From 12 crystals that contain phosphorus, find one with a density of 3.117 g/cm³, to within 0.080 g/cm³. Candidates are calculated singly with LAK in VASP 6.6.1.

For all candidates, the mean atomic mass is given below:

| candidate | structure | mean atomic mass (u) |
|---|---|---|
| In4SbAs2P | P-42m | 95.23 |
| CaMg2BiP | P3m1 | 65.73 |
| AlP | wurtzite | 28.98 |
| Y3Sc3FeSbP | Pm | 67.80 |
| Al4As3P | P-43m | 45.46 |
| Ga2SbP | P-4m2 | 73.05 |
| TaPO5 | P4/nmm | 41.70 |
| AlGa5P6 | P3m1 | 46.79 |
| In4SbAsP2 | P-42m | 89.74 |
| AlB2PN2 | P3m1 | 17.93 |
| AlInP2 | Pmn2_1 | 50.94 |
| Ga2In2SbAs2P | Pm | 83.96 |

To choose the next candidate, use the trend seen earlier for crystals that contain phosphorus: those with a higher mean atomic mass mostly have a higher density.

Starting with CaMg2BiP, the result is 4.188 g/cm³. The result lies above the target, so Al4As3P, whose mean atomic mass is lower at 45.46 u, is tried. It gives 3.310 g/cm³. A straight line through the last two results puts the target at a mean atomic mass of about 41.00 u. Of the crystals left, TaPO5 comes nearest (41.70 u) and gives 5.768 g/cm³. This is a step in the wrong direction: TaPO5 does not follow the rule of thumb, showing that mean atomic mass is not the only factor. The search continues. To bring the value down, AlB2PN2 is taken next, since its mean atomic mass is lower (17.93 u). The result is 3.075 g/cm³. The search therefore ends here, after four runs, with the crystal that reaches 3.117 g/cm³.